### Search over thickness of a film with (110) faces for a chosen electron affinity of MgO (rock salt)

Search over thickness of a film with (110) faces for MgO (rock salt): the electron affinity should come to 3.314 eV within 0.030 eV. Calculations: PBE+D3(BJ), CP2K 2026.2. Structures were relaxed beforehand with PBEsol. Only the settings 4.5, 10.4, 16.4 and 22.3 Å are open for runs.

First run at 10.4 Å: 2.727 eV. Too low. One run does not show which way to go, so a second run is made at 16.4 Å: 2.644 eV. The step went the wrong way, so the next run is at 4.5 Å. Result: 3.295 eV. That lies close enough to the target of 3.314 eV, and the search stops here after three runs.